# Finding the pressure that gives KLiTe (P4/nmm) a chosen minimum direct gap

The aim is to set the pressure so that KLiTe (P4/nmm) reaches a minimum direct gap of 2.652 eV, to within 0.020 eV. Calculations with PBEsol in Quantum ESPRESSO are used for this. Bear in mind that the runs are limited to 0, 1, 2 and 4 GPa.

At 4 GPa, the starting point, the value is 2.955 eV. Starting at an extreme setting gave a value that was too high. Only one direction is now open. The next run uses 1 GPa and returns 2.655 eV. This is within the tolerance, so the search ends.